**Mean nearest-neighbour distance of VC (rock salt) as a function of thickness of a film with (001) faces**

For VC (rock salt), the mean nearest-neighbour distance is to be brought to 2.0372 Å within 0.0010 Å by choosing the thickness of a film with (001) faces. Runs use PBE in VASP. No setting other than 6.3, 10.4, 14.6 and 18.8 Å can be run.

The first run, at 14.6 Å, gives 2.0255 Å.

Too low. The direction is not yet known, so a second run is made at 18.8 Å. It gives 2.0371 Å. That meets the target of 2.0372 Å within the tolerance, so no further runs are needed.